### Finding a wanted formation energy among crystals of four elements

Which of 14 crystals of four elements has a formation energy of -3.07 eV/atom, within 0.10 eV/atom? Each candidate is calculated in turn. The calculations use r2SCAN in VASP 6.6.1. Earlier calculations give the mean nearest-neighbour distance of each candidate. The table lists them.

| candidate | structure | mean nearest-neighbour distance (Å) |
|---|---|---|
| Mn3Fe3SbP2 | P-6 | 2.3564 |
| LaNbPb2O6 | Pmm2 | 2.0826 |
| Sr2ZrHfO6 | P4/mmm | 2.2281 |
| Hf6GeSnC6 | R3m | 2.1831 |
| Nb2CrCN2 | P-3m1 | 2.1423 |
| V4Fe4BiAs3 | P-43m | 2.3883 |
| Lu2AlGaO6 | Cm | 1.9274 |
| GeSnTeSe | Cm | 2.7532 |
| Al3GaSbAs3 | Amm2 | 2.4867 |
| Zr3HfGe2C2 | Cmm2 | 2.2364 |
| ZrSn2Pb3O9 | Cm | 2.1159 |
| HfTiAl4O10 | Amm2 | 1.8632 |
| TiFeBi2O6 | R-3 | 2.0707 |
| Ba2SrSn3O9 | P4/mmm | 2.2194 |

The candidates are crystals of four elements. For such crystals of four elements, earlier results link a larger mean nearest-neighbour distance with a higher formation energy in most cases. The choice relies on this link.

1. The search starts with Mn3Fe3SbP2. The result is -0.31 eV/atom.
2. That is too high. The next candidate has a smaller mean nearest-neighbour distance. It is HfTiAl4O10, with a mean nearest-neighbour distance of 1.8632 Å. It gives -3.42 eV/atom.
3. A straight line through the last two results puts the target at a mean nearest-neighbour distance of about 1.9187 Å. Of the remaining candidates, Lu2AlGaO6 comes nearest, at 1.9274 Å. It gives -3.14 eV/atom.

That is the crystal looked for. No further candidates are needed.